Among crystals of space group I4/mmm that contain phosphorus, one crystal with the wanted formation energy

The aim is to find, among 9 crystals of space group I4/mmm that contain phosphorus, one with a formation energy of -0.83 eV/atom within 0.03 eV/atom. Candidates are calculated one at a time with PBEsol in Quantum ESPRESSO.

Earlier calculations give the volume per atom of each candidate, listed below.

```
candidate	volume per atom (Å³)
Li2P2C	23.5
CsW2P2	22.3
BaFe2P2	17.2
ScCu2PS2	17.7
LaPd2P2	17.1
Ca2ZnP2	25.0
Sr2Ti2P2OF2	16.5
BaMn2P2	17.8
LaRu2P2	17.1
```

Previous calculations on crystals of space group I4/mmm that contain phosphorus show a tendency for the formation energy to be higher when the volume per atom is larger, and this informs the selection. For the first candidate, CsW2P2, the formation energy is found to be -0.27 eV/atom. The result exceeds the target, so the search turns to a smaller volume per atom. With BaMn2P2, whose volume per atom is 17.8 Å³, the value is -0.84 eV/atom. This crystal is the one sought, and the search ends here.